Goal: find which of 11 crystals that contain nitrogen comes to a density of 6.57 g/cm³, within 0.30 g/cm³. I ran MACE-MPA-0 in MACE, one candidate after another.

The table below lists the mean atomic mass of each candidate, which was already known.

| candidate | mean atomic mass (u) |
|---|---|
| HfNbMo2N4 (P4/mmm) | 65 |
| Sc3AlN4 (P2/c) | 27 |
| AlHgNO (Pmma) | 64 |
| H4NF (P6_3mc) | 6 |
| VWN2 (Imm2) | 66 |
| HfTi2Nb3C3N3 (Cm) | 53 |
| RuMoN2 (P-3m1) | 56 |
| YSc3In4N8 (P3m1) | 50 |
| Ti4VCN4 (Immm) | 31 |
| Hf4Mo2BN (P-3m1) | 116 |
| Sc2Al3BN6 (P3m1) | 22 |

Earlier results for crystals that contain nitrogen show that those with a higher mean atomic mass mostly have a higher density. I used this to guide the choice.

1. First candidate: HfNbMo2N4, with 9.75 g/cm³.
2. Too high. I moved to Sc3AlN4, whose mean atomic mass is lower at 27 u, and got 4.20 g/cm³.
3. From a linear estimate over the last two runs, the mean atomic mass should be about 43 u. The closest remaining candidate is YSc3In4N8 at 50 u, which gives 5.27 g/cm³.
4. That is too low, so next is a crystal with a higher mean atomic mass: AlHgNO, with 64 u. It gives 6.65 g/cm³.

AlHgNO, at 6.65 g/cm³, meets the target.